### Finding the strain along [100] under uniaxial stress that gives CoNi2Si6 (Immm) a target density

Target: a density of 5.050 g/cm³ for CoNi2Si6 (Immm), within 0.006 g/cm³. The strain along [100] under uniaxial stress is varied. Runs use PBEsol in VASP. Runs are available only at -3, -1.5, 0, +1.5 and +3 %.

Run 1 at 0 % gives 5.005 g/cm³. The value so far is too low. Since stretching a crystal usually lowers its density, the next setting is -3 %. It gives 5.067 g/cm³.

The last two runs, joined by a straight line, point to about -2.2 %. The closest available setting is -1.5 %, which gives 5.037 g/cm³. Settings -3 % and -1.5 % bracket the target of 5.050 g/cm³. Both miss the tolerance. -1.5 % comes closest, with 5.037 g/cm³. The target would be reached at about -2.1 % on a straight line between them.